I want the pressure that brings the lattice parameter c of CuSn (NiAs type) to 4.90 Å, within 0.01 Å, and I find it through PBEsol calculations in GPAW 26.7.0. The workflow only runs at a fixed set of settings, so I can choose among 0, 3, 6 and 9 GPa and no other values.

Starting at 0 GPa, I get 4.99 Å. At this point the result was too high. It is known that pressure usually shortens the lattice parameters, so the next run used 6 GPa and gave 4.90 Å. With that, the target is met and no further runs are needed.